### Finding a target elastic constant C44 within crystals that contain sulfur

I look among 10 crystals that contain sulfur for one with an elastic constant C44 of 31.27 GPa within 2.00 GPa, calculating each candidate in turn with PET-MAD-S 1.6 in UPET 0.3.1. The table gives the volume per atom of each candidate, taken from earlier calculations.

| candidate | volume per atom (Å³) |
|---|---|
| GaCd2CuS4 (I-42m) | 21.820 |
| Mg2HgTe2S (P3m1) | 30.566 |
| Zn3Be2SeS4 (I-4m2) | 18.025 |
| Re3WTe4S4 (R3m) | 21.527 |
| Ba2Na2CS (P-6m2) | 25.181 |
| Zn4Sb2S (P4/mmm) | 22.600 |
| Cd6TeSe3S2 (P3m1) | 28.572 |
| Hg4TeSeS2 (P3m1) | 29.271 |
| Li2Pt3SN8 (R-3m) | 10.737 |
| SrMgS2 (R-3m) | 22.255 |

In earlier results for crystals that contain sulfur, the elastic constant C44 mostly falls as the volume per atom rises, so a larger volume per atom points to a lower elastic constant C44. I picked candidates on that basis.

Cd6TeSe3S2 comes first, and its elastic constant C44 is 13.08 GPa.

That is too low, so I take a crystal with a smaller volume per atom next: Zn4Sb2S, with 22.600 Å³. It gives 24.11 GPa.

Drawing a straight line through the last two results, I expect the target at a volume per atom of about 18.723 Å³. Zn3Be2SeS4, with 18.025 Å³, is nearest and gives 58.10 GPa.

The last two results, joined by a straight line, suggest a volume per atom of about 21.636 Å³. I take Re3WTe4S4 (21.527 Å³) as the nearest candidate left and get 30.66 GPa.

This is the crystal I was looking for.